At what pressure does the lattice parameter a of Y2Al2SiGe (Amm2) come to 5.581 Å, give or take 0.010 Å? This search answers the question with PBEsol calculations run in CP2K 2026.2. Runs are available at 0, 4, 8 and 16 GPa and at no other settings.

At 0 GPa, the starting point, the calculation yields 5.722 Å.

The value obtained so far is too high. Since pressure usually shortens the lattice parameters, the next run uses 4 GPa, which gives 5.643 Å.

A straight line through the last two runs reaches the target at about 7.1 GPa. The nearest available setting is 8 GPa, which gives 5.576 Å.

With this result inside the tolerance, we stop after three runs.